The task is to find which of 8 crystals of space group I4/mmm has a band gap of 1.895 eV, within 0.100 eV. The band gap is calculated one candidate at a time with HSE06 in VASP. For the crystal structures, a relaxation with another method, r2SCAN+D3(BJ), was done first. The mean atomic mass of every candidate was known beforehand. Here it is:

| candidate | mean atomic mass (u) |
|---|---|
| HgI | 163.7 |
| HgCl | 118.0 |
| HgF | 109.8 |
| Zr2CS2 | 51.7 |
| Hf2CS2 | 86.6 |
| Ti2CS2 | 34.4 |
| Sn2CS2 | 62.7 |
| HgBr | 140.2 |

For crystals of space group I4/mmm, earlier results suggest a trend: the mean atomic mass and the band gap tend to rise together, so those with a higher mean atomic mass mostly have a larger band gap. This guides which one to pick.

I started with Sn2CS2, which gives 0.000 eV.

Too low, so the next choice is a crystal whose mean atomic mass is higher. That is HgCl, at 118.0 u, and it comes out at 3.320 eV.

From a linear estimate based on the last two results, a mean atomic mass of about 94.3 u is needed. Among the remaining crystals Hf2CS2, at 86.6 u, is nearest to that. It gives 0.000 eV.

A straight line through the last two results puts the target at a mean atomic mass of about 104.5 u. Of the crystals left, HgF comes nearest (109.8 u), and it gives 1.895 eV.

This crystal is the answer, since its result is within the tolerance of the target.